To find the share of Zn replaced by Ga that brings the volume per atom of ZnN (zinc blende) to 11.38 Å³ within 0.02 Å³, runs with HSE06 in the unnamed code are made at several settings. Runs could be performed at 0, 25, 50, 75 and 100 % and at no other settings.

The search begins at 75 %, which gives 11.54 Å³. A second run at 50 % is needed, because the value is too high and one run does not reveal which way to move. It gives 11.68 Å³.

Going the other way to 100 % gives 11.37 Å³, since the last step led away from the target. Since this is within the tolerance of the target value, the search was complete after three runs. Interpolating between the runs places the exact value of 11.38 Å³ at about 98.5 %.